This search covers 11 crystals of three elements. We seek a volume per atom of 28.849 Å³ within 0.300 Å³. Each candidate is calculated in turn with PBE+D3(BJ) in GPAW 26.7.0. The table lists the mean atomic mass of each candidate, which is already known.

| candidate | structure | mean atomic mass (u) |
|---|---|---|
| CsZn2Al2 | I4/mmm | 63.5 |
| HgCdSe2 | Pmn2_1 | 117.7 |
| GePbP2 | P3m1 | 85.4 |
| ZrTeSe | P-6m2 | 99.3 |
| Ta4Se7S | P3m1 | 109.1 |
| Ti3Se5S | P3m1 | 63.4 |
| VReS4 | P-3m1 | 60.9 |
| Ga2BiSb | P4mm | 117.5 |
| AlIn2As3 | I-4m2 | 80.2 |
| VTeSe | P-6m2 | 85.8 |
| GeSn3S8 | I-42m | 57.1 |

The choice follows a trend from earlier results for crystals of three elements: where the mean atomic mass is higher, the volume per atom is mostly larger.

We start with GePbP2. It gives 26.910 Å³. Since this is too low, a crystal with a higher mean atomic mass is taken next: VTeSe, with a mean atomic mass of 85.8 u, which gives 21.268 Å³. Against expectation, VTeSe moved the result away from the target. Mean atomic mass is only part of the picture. The search continues. Since the value is too low, we try HgCdSe2. Its mean atomic mass of 117.7 u is higher. The result is 29.007 Å³. This crystal matches the target of 28.849 Å³. No further candidates are needed.